## Finding the biaxial strain in the (111) plane that gives MgO (rock salt) a wanted minimum direct gap

At which biaxial strain in the (111) plane does the minimum direct gap of MgO (rock salt) reach 6.7 eV, within 0.1 eV? This is answered with G0W0@PBE calculations in ABINIT. Structural relaxation was done first, with PBE, and the calculations here were run on the resulting structures. Only the following settings can be run: -1.6, -0.8, 0, +0.8 and +1.6 %.

At 0 % the result is 6.9 eV. Too high. One run alone does not tell which way to move, so a second run follows at -0.8 %, giving 7.0 eV. A straight line through the last two runs reaches the target at about +1.60 %. The nearest available setting is +1.6 %, which gives 6.5 eV. From the last two results, a straight line meets the target at roughly +0.64 %. The run at +0.8 %, the closest available, gives 6.7 eV. Since this lies within the tolerance, the setting is accepted and the search ends.